# Biaxial strain in the (001) plane as a control parameter for the mean nearest-neighbour distance of Mg2SeS (P-4m2)

Calculations at the r2SCAN level with VASP were used to find the biaxial strain in the (001) plane for which the mean nearest-neighbour distance of Mg2SeS (P-4m2) equals 2.494 Å to within 0.001 Å. No runs are possible at settings other than 0, +1.2, +2.4 and +3.6 %.

The first calculation, performed at 0 %, yielded 2.488 Å. The value obtained so far was too low. Since stretching a crystal usually moves its atoms apart, the search moved to +2.4 %, which gave 2.500 Å.

A linear estimate based on the last two results places the target near +1.2 %. The closest available setting is +1.2 %, at which 2.494 Å was obtained. With this value, the target is reproduced within the tolerance, and the search was terminated.